For 9 crystals of space group Cmc2_1, a volume per atom of 15.42 Å³ is sought, within 0.50 Å³. One candidate at a time is calculated, using PBE+U in VASP.

The mean atomic mass is already known for each candidate. It is listed below.

| candidate | mean atomic mass (u) |
|---|---|
| Nb2FePbO7 | 51.0 |
| Li2Mn3GeO8 | 27.1 |
| CaNi2Pb2O7 | 57.0 |
| SrLuNi4O7 | 46.9 |
| CrBi2O5 | 68.7 |
| EuGdMgP2 | 79.1 |
| Y3CoO6 | 42.2 |
| K2EuSb5 | 104.9 |
| KCo4BiO7 | 45.8 |

Earlier results are available for crystals of space group Cmc2_1. They show that those with a higher mean atomic mass mostly have a larger volume per atom, and the candidates are chosen accordingly.

For Li2Mn3GeO8, taken first, a volume per atom of 10.11 Å³ is found. Too low a value is found. Next comes Y3CoO6, whose mean atomic mass is higher, at 42.2 u. The result is 13.48 Å³. The target is placed at a mean atomic mass of about 50.9 u by a straight line. The nearest candidate left is Nb2FePbO7, with 51.0 u. It gives 15.03 Å³. This crystal is accordingly the one looked for, and no further crystals are examined.